This section determines the biaxial strain in the (0001) plane at which Si4Ge3PbC2 (R3m) attains a density of states near the Fermi level of 0.201 states/eV per atom, with a tolerance of 0.005 states/eV per atom. All runs use rev-vdW-DF2 in VASP. Calculations can be run only at the settings -2.4, -1.2, 0, +1.2 and +2.4 %.

The first run, at 0 %, gives 0.242 states/eV per atom.
The first result is too high. A second run at +1.2 % is needed to see the trend, and it gives 0.222 states/eV per atom.
The last two runs define a straight line. It meets the target at roughly +2.5 %, so the next run is at +2.4 %. The value is 0.200 states/eV per atom.
With this result the target is met within the tolerance. In total the search took three runs.